Locating the share of Ag replaced by Au at which Ag (fcc) attains a target lattice parameter a

This search seeks the share of Ag replaced by Au for which Ag (fcc) has a lattice parameter a of 4.079 Å, with a tolerance of 0.001 Å. Each run is an EAM calculation performed in LAMMPS 22 Jul 2025. Calculations are available only at the following settings: 0, 3.7, 6.25 and 12.5 %.

Starting at 3.7 %, one obtains 4.087 Å. The value is too high. Since one run alone does not indicate the direction, a further calculation is performed at 12.5 %. It yields 4.079 Å. The target of 4.079 Å is thereby met within the tolerance, and the search stops here.